Which of 15 crystals that contain selenium had a minimum direct gap of 1.4 eV, within 0.1 eV? To find out, we calculated the minimum direct gap of one candidate at a time, using LDA in SIESTA.

Earlier calculations had given us the volume per atom for each candidate. The table below lists them.

```
candidate             volume per atom (Å³)
ScAgSeS (Cc)                         24.03
GePbSeS (Pm)                         24.35
Mg4Se3S (P-6m2)                      23.37
TiZnCu2Se2S2 (Fmm2)                  19.64
Mo2SeS3 (P2_1/m)                     17.78
Ge4Te3Se (C2/m)                      24.60
Cd2SeS (R3m)                         25.72
Mg6SeS5 (P-62m)                      17.73
TiAg4Se2S2 (P-42_1m)                 21.27
SnSeS (P2_1/m)                       22.99
Ge2Bi2Se5 (P-3m1)                    25.11
CaSeO4 (P6_222)                      15.79
RuSe2 (Pnnm)                         18.15
Ga3Se2S (Cm)                         22.79
WTeSe (R3m)                          21.98
```

We used a trend seen in earlier results for crystals that contain selenium: those with a larger volume per atom mostly had a smaller minimum direct gap. This guided which candidate we picked.

We began with TiAg4Se2S2 and obtained a minimum direct gap of 1.2 eV. Too low. We moved to a crystal with a smaller volume per atom and chose TiZnCu2Se2S2, at 19.64 Å³. Its result was 0.6 eV. Here the rule of thumb failed: the result for TiZnCu2Se2S2 was further from the target than before. Other things besides the volume per atom played a part, so we went on. We were below the target. Following the rule of thumb, we tried Mo2SeS3, whose volume per atom of 17.78 Å³ is smaller. The result was 1.3 eV. This crystal met the target of 1.4 eV within the tolerance, so we stopped.